Which biaxial strain in the (010) plane gives Ca2SiO4 (Pnma) a density of 2.915 g/cm³, within 0.006 g/cm³? This is determined with PBEsol in VASP 6.6.1. The settings open to calculation are -1.2, 0, +1.2 and +2.4 %, and no others.

The first run, at 0 %, gives 2.995 g/cm³.
The value so far is too high. Since stretching a crystal usually lowers its density, the next run uses +1.2 %, which gives 2.955 g/cm³.
A linear estimate through the last two results gives about +2.4 %. Nearest available is +2.4 %: 2.913 g/cm³.
This is within the tolerance. The search is complete after three runs.